To find which of 12 crystals that contain strontium has a volume per atom of 13.09 Å³ within 0.30 Å³, candidates are calculated singly with optB88-vdW in SIESTA.

Known values of the mean atomic mass for all candidates are given below.

```
candidate            mean atomic mass (u)
SrZr2PbO6 (P4/mmm)                     57
SrTi2PbO6 (P4/mmm)                     49
SrWO4 (I4_1/a)                         56
Sr2HfTiO6 (C2/m)                       50
SrRu2As2 (I4/mmm)                      88
SrO (rock salt)                        52
Sr2HfTiO6 (P4/mmm)                     50
BaSrHfPbO6 (F-43m)                     71
SrHf2PbO6 (P4/mmm)                     75
BaSrZr2S6 (P-6m2)                      60
BaSrHf2O6 (P4/mmm)                     68
BaSr2Sn3O9 (P4/mmm)                    54
```

The choice among crystals that contain strontium is guided by earlier results. Within crystals that contain strontium, a higher mean atomic mass mostly comes with a larger volume per atom.

First, BaSr2Sn3O9 is calculated: 14.28 Å³.

The result exceeds the target. Sr2HfTiO6 (C2/m), whose mean atomic mass is lower at 50 u, follows and gives 12.99 Å³.

This is the crystal that was looked for, and the search ends.